To find out at which pressure the band gap of MgHgTe2 (I-42d) equals 1.34 eV to within 0.01 eV, a series of EV93 calculations was run in VASP. For the structures, I used geometries that had been relaxed earlier with r2SCAN. Only the settings 0, 1, 2 and 3 GPa were available for the runs.

The first run, at 2 GPa, gives 1.43 eV. This value is higher than the target, and to find out which way to go a second run was made at 3 GPa, which gives 1.51 eV. Drawing a straight line through the last two results, the target would be reached at about 0.9 GPa. The closest setting available is 1 GPa, and it gives 1.34 eV. This meets the target of 1.34 eV within the tolerance, which brought the search to an end.